## Strain along a shortest lattice vector under uniaxial stress and the film height of Sb2Te2Se (single layer)

For Sb2Te2Se (single layer), the strain along a shortest lattice vector under uniaxial stress is varied until the film height reaches 6.962 Å, within 0.004 Å. Each value comes from PET-OMat-S in UPET. The calculations can be run at 0, +1, +2 and +3 % and at no other settings.

The search begins at 0 %, with a result of 7.017 Å.

+2 % is tried next and gives 6.963 Å. It was the only direction left, because the first run used an extreme setting and its value was too high.

This matches the target of 6.962 Å within tolerance. The search stops after two runs.